Here we search for the thickness of a film with (110) faces that gives InAs (zinc blende) an electron affinity of 3.43 eV, with a tolerance of 0.04 eV, by running PBEsol calculations in SIESTA 5.4.2. Runs are available at 4.3, 8.6, 12.9 and 17.2 Å and at no other settings.

A first calculation at 12.9 Å yields 4.14 eV.

The value is above the target, but a single run does not show the direction. A second run at 17.2 Å gives 4.29 eV.

We moved away from the target, so the next run is on the other side, at 8.6 Å. The result is 3.89 eV.

We are closer but not there yet. A run further on, at 4.3 Å, gives 3.44 eV.

This result is close enough to the target, so the search stops after four runs.

The table below lists every run described above, in the order in which it was made.

| thickness (Å) | electron affinity (eV) |
|---|---|
| 12.9 | 4.14 |
| 17.2 | 4.29 |
| 8.6 | 3.89 |
| 4.3 | 3.44 |